Which of 13 crystals of space group P-31c that contain oxygen has a lattice parameter a of 5.237 Å, within 0.020 Å? We calculated the lattice parameter a one candidate at a time with PBE+U in VASP.

The mean atomic mass, already known for every candidate, is listed below.

```
candidate   mean atomic mass (u)
YCrTeO6                    40.50
LaMnSbO6                   45.73
YCoWO6                     47.52
GdVWO6                     54.23
Na2V2B2O7                  21.65
VAg5HgO6                   68.22
ErCrTeO6                   49.21
TbCrTeO6                   48.28
LaVBiO6                    54.98
Na2Fe2C2O7                 22.59
NdCrSO6                    36.03
PrCrTeO6                   46.28
TmCrTeO6                   49.39
```

Among crystals of space group P-31c that contain oxygen, a higher mean atomic mass has mostly gone with a larger lattice parameter a in earlier results, and this guides which candidate to try.

A first calculation for TmCrTeO6 yields a lattice parameter a of 5.170 Å. The result is under the target, so the next choice was GdVWO6, with its higher mean atomic mass of 54.23 u. It gives 5.239 Å. The target, 5.237 Å, is thus matched within the tolerance, and the search ends with this crystal after two runs.